Matching a target band gap within crystals that contain gallium

The search covers 11 crystals that contain gallium for a band gap of 4.281 eV, within 0.200 eV. Each candidate is run separately with HSEsol in VASP. Relaxation of the structures was done earlier with PBE, not with the method used here.

The mean atomic mass of each candidate is already known:

```
candidate           mean atomic mass (u)
Al2GaSbAs2 (P3m1)                  65.88
GaIn5As6 (Cm)                      91.11
GaN (NiAs type)                    41.87
CaGa2P2 (P6_3/mmc)                 48.29
MgAlGaO4 (R3m)                     26.43
AlGaIn2N4 (P3m1)                   47.80
ScGa3O6 (P-3m1)                    35.01
GaAlN2 (P3m1)                      31.18
Al2GaBN4 (Aem2)                    23.82
AlGa5As5P (Pm)                     65.10
Ga3SbP2 (P3m1)                     65.48
```

Since a higher mean atomic mass has mostly meant a smaller band gap for crystals that contain gallium in earlier results, the next candidate is picked by its mean atomic mass. Starting with GaN, the calculated band gap is 2.292 eV. The result is too low. Next comes Al2GaBN4, whose mean atomic mass is lower (23.82 u). It gives 4.132 eV. This is the crystal that was wanted, and the search ends.